The aim is to locate the number of layers for which the electron affinity of AlHO2 (Cmc2_1) comes to 0.716 eV within 0.004 eV, using r2SCAN+D3(BJ) in GPAW. We can run the calculation at 1, 2, 3 and 5 layers and at no other setting.

At 2 layers, the first result is 0.749 eV.

That is higher than wanted. To find out in which direction to move, a second run was done at 5 layers, with the result 0.714 eV. That meets the target within the tolerance, so we can stop here.